Which biaxial strain in the (110) plane brings Ba2AgSb (Heusler) to the wanted density?

This report tracks a search: we vary the biaxial strain in the (110) plane for Ba2AgSb (Heusler) until its density reaches 5.52 g/cm³ within 0.01 g/cm³, calculating with MACE-MPA-0 in MACE. We restrict the search to -1, -0.5, 0, +0.5 and +1 %, since the setup allows runs at these settings only.

At 0 %, the first calculation yields 5.59 g/cm³.

The last run leaves the value too high. It is known that stretching a crystal usually lowers its density. Accordingly, the next run takes +0.5 %, giving 5.55 g/cm³.

By a linear estimate, the target lies at about +0.88 %. The run at +1 %, the nearest available setting, gives 5.52 g/cm³.

That meets the tolerance, and the search for 5.52 g/cm³ ends here.